## Finding the share of Hf replaced by Zr that gives Hf2TeSe2S (single layer) a set lattice parameter a

Using rev-vdW-DF2 in CP2K 2026.2, we searched for the share of Hf replaced by Zr giving a lattice parameter a of 3.7781 Å for Hf2TeSe2S (single layer), to within 0.0003 Å. The search was limited to the settings for which runs were possible, namely 0, 25, 50, 75 and 100 %.

A first run at 100 % gave 3.7906 Å.

With the first run at one end of the range and its value too high, the remaining settings all lay on one side. We ran 50 % next and obtained 3.7817 Å.

A straight line through the last two runs reached the target at about 30 %. The nearest available setting was 25 %, which gave 3.7780 Å.

The value was within the tolerance, which ended the search.